On the thickness of a film with (11-20) faces required for a given electron affinity of CdO (wurtzite)

At what thickness of a film with (11-20) faces does the electron affinity of CdO (wurtzite) reach 5.173 eV, to within 0.030 eV? This question is addressed here by calculations with HSEsol in VASP 6.6.1. Prior to these calculations, all structures were relaxed with PBEsol. The set of settings at which calculations were possible is limited to 3.6, 5.4, 7.2 and 9.1 Å.

Calculated at 5.4 Å, the value is 4.678 eV. This falls below the target. A second calculation, at 7.2 Å, is needed to determine the direction of change, and it gives 5.073 eV. Since the last step fell short, the next run proceeds further in the same direction, to 9.1 Å. It gives 5.174 eV. This lies within the tolerance around the target of 5.173 eV, and the search ends after three runs.